At what strain along [1-100] under uniaxial stress is the mean nearest-neighbour distance of Si13Ge (R3m) equal to 2.3359 Å, within 0.0009 Å? Tersoff calculations in LAMMPS give the answer. Calculations can be done at -3, -2, -1 and 0 % and at no other setting.

The first run, at 0 %, gives 2.3544 Å. −1 % comes next, because stretching a crystal usually moves its atoms apart and the value so far is too high. It gives 2.3495 Å.

A straight line through the two latest runs points to about −3.8 %. The run at −3 %, closest to it, gives 2.3358 Å. −3 % gives 2.3358 Å. That meets the target, after three runs.